## Tuning the mean nearest-neighbour distance of HfTi5C3N3 (Pm) by shear strain between [001] and [010]

For HfTi5C3N3 (Pm), the shear strain between [001] and [010] that gives a mean nearest-neighbour distance of 2.1390 Å, within 0.0010 Å, is sought with PET-OMat-S calculations in UPET 0.3.1. Runs can be made at 0, +1.5, +3 and +4.5 % and at no other settings.

The first run, at 0 %, gives 2.1442 Å. The first run used the extreme setting and gave a value that is too high, so only settings on one side remain. The next is +3 %, which gives 2.1288 Å.

The last two runs, joined by a straight line, point to about +1.0 %. +1.5 % is the closest available and gives 2.1384 Å. That is close enough to 2.1390 Å, within tolerance, so no further run is made.